## Controlling the volume per atom of Mg2HgTe2Se (I-4m2) through the biaxial strain in the (001) plane

The aim was to find the biaxial strain in the (001) plane at which the volume per atom of Mg2HgTe2Se (I-4m2) reached 32.970 Å³ within 0.020 Å³. This was determined from PBE calculations in Quantum ESPRESSO. The grid of settings comprised 0, +1.2, +2.4 and +3.6 % only.

A first calculation was made at 0 % and gave 32.542 Å³.

Because stretching a crystal usually gives it more volume, and the result up to that point was too low, +1.2 % was chosen next. It gave 32.734 Å³.

A straight line through the last two runs reached the target at about +2.7 %. The nearest available setting was +2.4 %, which gave 32.874 Å³.

From the last two points, a linear estimate put the target at roughly +3.2 %. The closest setting, +3.6 %, was used next and gave 32.972 Å³.

The result met the target of 32.970 Å³ within the tolerance, so no further runs were made.

The table below lists the complete set of runs, ordered as they were carried out.

| strain (%) | volume per atom (Å³) |
|---|---|
| 0 | 32.542 |
| 1.2 | 32.734 |
| 2.4 | 32.874 |
| 3.6 | 32.972 |